# Finding the pressure at which Ga2CO (P3m1) reaches a target mean nearest-neighbour distance

We now ask at which pressure the mean nearest-neighbour distance of Ga2CO (P3m1) reaches 1.981 Å, to within 0.002 Å, and we answer this with calculations using PBE in Quantum ESPRESSO 7.5. We should keep in mind that runs are possible only at 0, 2.5, 5, 7.5 and 10 GPa.

The first run, at 0 GPa, gives 1.990 Å. So far the result is too high. Physics tells us that pressure usually brings the atoms closer together, and following that hint we move to 5 GPa, where the value comes out at 1.970 Å.

By a linear estimate from the last two runs, the target should lie at about 2.2 GPa. The run at 2.5 GPa, the nearest setting available, gives 1.980 Å. Since this is within the tolerance of the target, the search ends at this point.